Screening crystals that contain tellurium for a target volume per atom

The target is a volume per atom of 31.919 Å³ within 0.300 Å³. Candidates are 11 crystals that contain tellurium, calculated successively with Stillinger-Weber in LAMMPS 22 Jul 2025.

For guidance, the mean atomic mass of each candidate is listed:

| candidate | structure | mean atomic mass (u) |
|---|---|---|
| Zn2Cd3Te3S2 | R3m | 91.5 |
| Zn3Hg3TeSe2S3 | P31m | 98.3 |
| Cd8Te6SeS | Pmm2 | 111.0 |
| Zn3Te2Se | C222 | 88.4 |
| HgCdTe2 | Pmn2_1 | 142.1 |
| ZnCd2TeSeS | Pmn2_1 | 88.1 |
| Cd4TeSe3 | P3m1 | 101.8 |
| Cd10Hg2Te10SeS | P1 | 121.3 |
| Cd5HgTe5Se | Cm | 123.3 |
| Zn6HgTe7 | R3m | 106.1 |
| Cd4Te2SeS | Pm | 102.0 |

The choice is guided by earlier results for crystals that contain tellurium: those with a higher mean atomic mass mostly have a larger volume per atom.

For Cd10Hg2Te10SeS, the first candidate, the volume per atom is 32.543 Å³.

Too high. A lower mean atomic mass is needed, so Zn6HgTe7 (mean atomic mass 106.1 u) is calculated, giving 29.087 Å³.

This is too low, so a crystal with a higher mean atomic mass follows: Cd8Te6SeS (111.0 u), giving 31.880 Å³.

This crystal meets the target of 31.919 Å³, ending the search after three runs.